## Finding a crystal with a chosen elastic constant C12 among crystals of space group I-42m

This entry searches 8 crystals of space group I-42m for an elastic constant C12 of 38.8 GPa. A deviation of 0.6 GPa is accepted. Each candidate is calculated in turn with PET-OMAD-S+D3(BJ) in UPET.

The volume per atom of every candidate is known from earlier calculations. It is listed below.

```
candidate,volume per atom (Å³)
InCd2CuSe4,25.2
In4GeBi2Te,33.7
NaInCd2Se4,28.1
In4GeP2Te,27.7
InCd2AgSe4,26.8
Mg2AlAgS4,21.0
In4GeSb2Te,32.2
LiInCd2Se4,25.9
```

The choice of candidate follows a rule for crystals of space group I-42m. In earlier results, a larger volume per atom mostly came with a lower elastic constant C12.

1. The first candidate is In4GeP2Te. Its elastic constant C12 comes out as 47.6 GPa.
2. The value is too high. The search moves to a larger volume per atom. For In4GeBi2Te, with 33.7 Å³, the result is 35.5 GPa.
3. The last two results, joined by a straight line, suggest a volume per atom of about 32.1 Å³. Among those left, In4GeSb2Te (32.2 Å³) is closest, and it gives 39.1 GPa.

The calculation for In4GeSb2Te gives 39.1 GPa. That meets the target of 38.8 GPa. The search took three runs.